Suppose we need a formation energy of -0.473 eV/atom, within 0.040 eV/atom, and have 13 crystals of four elements to choose from. Using PBE+D3(BJ) in GPAW, we calculate the formation energy of one candidate after another. From earlier calculations we already know the volume per atom for each candidate:

```json
[
  {"candidate": "VW3Se3S5 (P3m1)", "volume per atom (Å³)": 18.083},
  {"candidate": "HfVPtTe6 (P3m1)", "volume per atom (Å³)": 25.901},
  {"candidate": "CuSbPI (P3m1)", "volume per atom (Å³)": 23.307},
  {"candidate": "NbW3Se4S4 (P3m1)", "volume per atom (Å³)": 18.836},
  {"candidate": "ZrVSe2S2 (P-3m1)", "volume per atom (Å³)": 19.986},
  {"candidate": "WMo2SeS5 (P3m1)", "volume per atom (Å³)": 17.619},
  {"candidate": "NbWSeS3 (Pmm2)", "volume per atom (Å³)": 18.625},
  {"candidate": "ReWTe2Se2 (P3m1)", "volume per atom (Å³)": 21.518},
  {"candidate": "BiSbAs2I2 (P-6m2)", "volume per atom (Å³)": 33.578},
  {"candidate": "CaMgPCl (R3m)", "volume per atom (Å³)": 22.503},
  {"candidate": "Bi4AsSe4Br (C2/m)", "volume per atom (Å³)": 28.419},
  {"candidate": "MgCdPI (P3m1)", "volume per atom (Å³)": 30.389},
  {"candidate": "In2Sb2Te3Se3 (Cm)", "volume per atom (Å³)": 28.146}
]
```

Earlier results for crystals of four elements show that those with a larger volume per atom mostly have a higher formation energy. We use this to guide the choice.

1. Candidate one is In2Sb2Te3Se3, and its formation energy is -0.269 eV/atom.
2. Too high. We pick a crystal with a smaller volume per atom, HfVPtTe6 (25.901 Å³), and get -0.476 eV/atom.

That matches -0.473 eV/atom closely enough, and we have found our crystal.